Lattice parameter a of Pd (fcc) as a function of share of Pd replaced by Cu

Which share of Pd replaced by Cu gives Pd (fcc) a lattice parameter a of 3.7185 Å within 0.0200 Å? Calculations with PBE in VASP answer this. No settings other than 0, 25, 75 and 100 % can be run.

We start at 100 % and obtain 3.6331 Å. Too low a value from the first run, made at the outermost setting, leaves one side to search. Running 25 % next yields 3.8748 Å.

A straight line through the two latest results crosses the target at roughly 74 %. With 75 % as the nearest available setting, the run gives 3.7214 Å. This meets the target within the tolerance, which ends the search.